The question for MgZn5O6 (P3m1) is this: at which biaxial strain in the (0001) plane does its strain normal to the plane come to −1.328 %, within 0.200 %? Calculations with CHGNet 0.3.0+D3(BJ) in the chgnet package will tell us. The only settings at which we can run the calculation are -2, -1, +1 and +2 %.

The first run, at −1 %, gives 1.124 %.

To correct a value that is too high, we use the fact that a crystal that is stretched in a plane usually gets thinner across it. It points to +1 % as the next setting, for which we find −1.204 %. Since this is within the tolerance of the target, the search ends at this point.